## Adjusting share of Na replaced by Li to reach a given electronic permittivity in NaRhO2 (R-3m)

The share of Na replaced by Li that brings the electronic permittivity of NaRhO2 (R-3m) to 7.3 ± 0.1 is sought, using PBE in VASP 6.6.1. Permitted settings for the runs are 0, 33.3, 66.7 and 100 %. Intermediate values are not available.

Starting at 66.7 % gives 7.1. This is too low, and one run does not show which direction raises it. A second run at 0 % gives 6.8. That step went the wrong way. At 100 %, on the opposite side, the result is 7.4. With this result inside the tolerance, the search ends. It took three runs.